In this exercise we ask at which share of S replaced by Cl the gap between filled and empty levels of ZnCu2GeS4 (I-42m) reaches -0.02 eV, within 0.04 eV. We answer the question with r2SCAN calculations in the unnamed code. You are limited to the settings 0, 3.12, 5 and 12.5 %, and no runs can be made at values in between.

A first run at 0 % gives a value of 0.78 eV. Since the first run already sat at an end of the range and came out too high, the search can only move the other way. 5 % gives 0.33 eV. A linear estimate from the last two runs puts the target at roughly 8.9 %. The nearest setting available is 12.5 %, which gives 0.00 eV. This lies within the tolerance of the target, so the search ends here.